Which pressure gives SiGeO4 (Cmmm) the wanted minimum direct gap

The aim is to find the pressure at which the minimum direct gap of SiGeO4 (Cmmm) comes to 5.57 eV, within 0.03 eV, using G0W0@PBE calculations in VASP 6.6.1. All calculations start from structures relaxed with PBE. Calculations can be carried out only at the following settings: 0, 2, 4, 6 and 8 GPa.

A first run at 0 GPa yields 5.05 eV. Because the opening run used the extreme setting and fell short of the target, the remaining options all lie on one side of it. Next in line is 4 GPa, with a result of 5.32 eV.

A straight line through the last two runs reaches the target at about 7.7 GPa. The nearest available setting is 8 GPa, which gives 5.57 eV. This is within the tolerance of the target, and the search ends.

Below, each run described above appears in the sequence in which it was performed.

```
pressure (GPa)  minimum direct gap (eV)
0                                  5.05
4                                  5.32
8                                  5.57
```